**Pressure and the static permittivity of Cs2LiYCl6 (Fm-3m): locating a target value**

Exercise: at which pressure does the static permittivity of Cs2LiYCl6 (Fm-3m) reach 7.2, within 0.3? We answer this with calculations using PBE in Quantum ESPRESSO 7.5. The runs can be done at 0, 1.5, 3 and 6 GPa. No other settings are possible.

The first setting is 0 GPa. The value there is 14.0. Step 2. The value from the first run is too high. That run used an end setting, so all remaining settings lie on one side of it. We take 3 GPa next. The result is 8.2. The direction was right. The step was too small. A run at 6 GPa gives 7.2. This value is close enough to the target of 7.2. The search stops here.